Finding the strain along [001] under uniaxial stress at which Lu2TaNbO8 (Immm) reached a chosen volume per atom

The question was at which strain along [001] under uniaxial stress Lu2TaNbO8 (Immm) would have a volume per atom of 12.84 Å³, to within 0.02 Å³. Calculations with PBEsol in VASP 6.6.1 were used to answer it. Calculations could be done only for the settings -1.2, 0, +1.2 and +2.4 %, and no values between or beyond these were available.

I started at 0 %, which gave 12.72 Å³.

At this point the value was too low. From physics, stretching a crystal usually gives it more volume. Following this, +1.2 % was run next and gave 12.84 Å³.

Since this lay within the tolerance, no further runs were needed, and two runs had been made in total.